### Finding the strain along [0001] under uniaxial stress at which Te (P3_221) has the mean nearest-neighbour distance we want

Which strain along [0001] under uniaxial stress brings the mean nearest-neighbour distance of Te (P3_221) to 2.8376 Å? We accept anything within 0.0010 Å. To find out, we run r2SCAN in VASP. There are runs at 0, +1.2, +2.4 and +3.6 %. Those are the only settings we can use.

We start at 0 %. The result is 2.8340 Å. The value came out too low. What we know is that stretching a crystal usually moves its atoms apart. So +1.2 % is the sensible next step. It gives 2.8405 Å. The target 2.8376 Å is between two neighbouring settings, 0 % and +1.2 %. Each result is outside the tolerance. The closer of the two is +1.2 %, which gives 2.8405 Å. If we connect the two results with a straight line, it reaches the target at about +0.7 %.